**Which strain along [1-100] under uniaxial stress brings the minimum direct gap of Al2InN3 (P3m1) to a set value?**

Which strain along [1-100] under uniaxial stress gives Al2InN3 (P3m1) a minimum direct gap of 0.401 eV, to within 0.010 eV? Runs with PBEsol in GPAW settle the question. For this task, you pick your runs from -3, -2, -1 and 0 % and from nothing else.

A first calculation at −1 % gives 0.528 eV.

The value is above the target. A single run gives no direction, so you try −2 % next and get 0.461 eV.

Drawing a straight line through the last two results puts the target near −2.9 %. The run at −3 %, the nearest setting, gives 0.399 eV.

That meets the target within the tolerance. The search ends here, after three runs.